This section searches 8 crystals of four elements for an effective electron mass of 0.46 mₑ within 0.01 mₑ, calculating one candidate after another with vdW-DF-cx in SIESTA. All calculations use structures previously relaxed with rev-vdW-DF2. Values of minimum direct gap for the candidates, from earlier calculations:

| candidate | structure | minimum direct gap (eV) |
|---|---|---|
| SnPbSeS | Pm | 0.886 |
| ScGe2SbTe5 | P3m1 | 0.380 |
| WMoTe3S | Pmc2_1 | 0.836 |
| Pb3AsPO8 | R3m | 3.068 |
| W2Mo2Te7Se | P3m1 | 0.700 |
| VPb3PO8 | R3m | 3.161 |
| TaPb3PO8 | R3m | 2.844 |
| NbPb3PO8 | R3m | 2.861 |

Earlier results for crystals of four elements show that those with a larger minimum direct gap mostly have a larger effective electron mass. This guides the choice of the next candidate.

The first candidate is ScGe2SbTe5, with an effective electron mass of 0.31 mₑ.

Too low. Next: WMoTe3S, with a larger minimum direct gap (0.836 eV). Result: 0.57 mₑ.

From a straight line through the two latest results, the minimum direct gap sought is about 0.643 eV, so W2Mo2Te7Se, whose minimum direct gap of 0.700 eV is nearest among those remaining, is calculated next. It gives 0.52 mₑ.

For the target of 0.46 mₑ, the results so far and the search rule place the minimum direct gap of the wanted crystal between 0.380 eV and 0.700 eV. None of the untried candidates falls within these bounds. The nearest value found was 0.52 mₑ, for W2Mo2Te7Se.